The minimum direct gap of RbAgI2 (P-3m1) as a function of pressure

The task is to find the pressure at which RbAgI2 (P-3m1) has a minimum direct gap of 3.586 eV, to within 0.010 eV. Calculations with HSE06, run in VASP 6.6.1, are used for this. Before these calculations, the structures had been relaxed with a different method, PBEsol. For this question, the available settings are 0, 1, 2, 3 and 4 GPa only.

A first calculation at 0 GPa gives 3.499 eV. Since the first run sat at the end of the available range and fell short of the target, the remaining candidates all lie on one side. 2 GPa is taken next and yields 3.654 eV. From a linear estimate based on the last two runs, the target should be reached at roughly 1.1 GPa. The nearest available setting is 1 GPa, so the next run is made there. It gives 3.582 eV. This meets the target of 3.586 eV within the tolerance. The search is complete.